**Determination of the thickness of a film with (0001) faces at which NbSi2 (P6_222) attains a target density of states near the Fermi level**

The question addressed here was at which thickness of a film with (0001) faces the density of states near the Fermi level of NbSi2 (P6_222) would equal 0.751 states/eV per atom to within 0.006 states/eV per atom. It was answered with PBEsol calculations in GPAW. The grid of settings comprised 6.6, 8.8, 11 and 13.1 Å only.

At 8.8 Å, the initial calculation yielded 0.766 states/eV per atom. The value was too high. To establish which way to proceed, a second run was carried out at 11 Å, with the result 0.752 states/eV per atom. This agreed with the target of 0.751 states/eV per atom within the tolerance, and no more runs were needed after two runs.